We search 13 crystals of space group Pna2_1 for a formation energy of -0.30 eV/atom within 0.05 eV/atom, computing one candidate at a time with PET-OMat-S in UPET.

The table gives the mean atomic mass, already known, for every candidate.

| candidate | mean atomic mass (u) |
|---|---|
| ZnSnN2 | 53.0 |
| LiGaS2 | 35.2 |
| ScAlN2 | 25.0 |
| MgSiAs2 | 50.6 |
| MgSiN2 | 20.1 |
| TiWC | 81.2 |
| WMoC | 97.3 |
| MgSiP2 | 28.6 |
| CdAs2 | 87.4 |
| CdSb2 | 118.6 |
| MgSiSb2 | 74.0 |
| MgGeN2 | 31.2 |
| MgGeSb2 | 85.1 |

Among crystals of space group Pna2_1, those with a higher mean atomic mass mostly have a higher formation energy in earlier results, and this guides our choice.

The first candidate is MgGeN2, and its formation energy comes out as -0.63 eV/atom. Too low, so you choose MgSiAs2, whose mean atomic mass is higher at 50.6 u. The calculation gives -0.30 eV/atom. That matches the target of -0.30 eV/atom, and the search ends after two runs.